The question is which biaxial strain in the (001) plane brings the effective hole mass of Si2GeSn3N8 (C2) to 1.51 mₑ, within 0.01 mₑ. It is answered with PBEsol in GPAW. Values are available at -1.5, -0.75, 0, +0.75 and +1.5 %. Other settings have no entries.

The search begins at 0 %, with a result of 1.45 mₑ. This is too low. One run does not show which way to go, so a second run is made at -0.75 %. It gives 1.40 mₑ. Drawing a straight line through the last two results puts the target near +0.90 %. The closest setting we can use is +0.75 %. The result is 1.51 mₑ. The result is within the tolerance, so no further run is needed.

The following table gives every run in order.

| strain (%) | hole mass (mₑ) |
|---|---|
| 0 | 1.45 |
| -0.75 | 1.40 |
| 0.75 | 1.51 |